**Finding the biaxial strain in the (001) plane that gives SrTi2PbO6 (P4/mmm) the mean nearest-neighbour distance we want**

Our goal here is a mean nearest-neighbour distance of 2.0891 Å for SrTi2PbO6 (P4/mmm), within 0.0020 Å. We vary the biaxial strain in the (001) plane and calculate each setting with r2SCAN in the unnamed code. Here the calculations cover -2.4, -1.2, 0, +1.2 and +2.4 % and no other settings.

At 0 %, our first calculation gives 2.1176 Å. Right now we are too high. Here the physics helps: stretching a crystal usually moves its atoms apart. That points us to -1.2 %, which gives 2.1055 Å. We take a linear estimate through the last two runs: about -2.8 %. The nearest available setting, -2.4 %, gives 2.0886 Å. This one lands close enough to 2.0891 Å, inside the tolerance, and the search ends.